Using LDA in VASP, I vary the biaxial strain in the (001) plane until the effective hole mass of Si2GeN4 (P2_1/m) is 1.19 mₑ to within 0.01 mₑ. The settings open to me are -1, 0, +1 and +2 %, and nothing else.

I started at 0 % and got 1.14 mₑ. Below target. One run is not enough to choose a direction, so next is +1 %, giving 1.08 mₑ. The linear estimate from the last two runs is about -0.8 %. I used -1 %, the closest setting, and got 1.19 mₑ. That matches 1.19 mₑ within tolerance. Done.